We wish to determine the pressure for which KNaAl2Ge2 (P4mm) has a lattice parameter a of 4.066 Å, allowing a tolerance of 0.007 Å. Each trial is a calculation with PBEsol, carried out in GPAW 26.7.0. The admissible settings for a run are 0, 2, 4, 6 and 8 GPa. No other values can be treated.

The first run, at 0 GPa, gives 4.216 Å. Because pressure usually shortens the lattice parameters, a result that is too high tells us on which side of the current setting to look. The next run uses 4 GPa and yields 4.125 Å. A linear estimate from the last two results places the target near 6.6 GPa. We therefore run at 6 GPa, the nearest setting available, and obtain 4.086 Å. Since the last step moved toward the target without reaching it, we continue to 8 GPa, where the result is 4.051 Å. Between the neighbouring settings 6 GPa and 8 GPa the result passes through the target value 4.066 Å, but neither setting brings it within the tolerance. The best available choice is 8 GPa, which gives 4.051 Å. A linear estimate between the two results places the target near 7.1 GPa.